The task was to set the strain along [010] under uniaxial stress so that MnI2 (C2/m) had a volume per atom of 32.84 Å³, within 0.03 Å³. Calculations with rev-vdW-DF2 in VASP answered it. We could run the calculations at 0, +1.2, +2.4 and +3.6 % and at no other settings.

A first run at +2.4 % came out at 33.02 Å³. Stretching a crystal usually gives it more volume. The value so far was too high, so this fixed the side to search. We ran 0 % and obtained 32.65 Å³.

A linear estimate put the target at about +1.2 %. The next run used +1.2 %, the nearest setting. Result: 32.84 Å³. This was within the tolerance. The search stopped.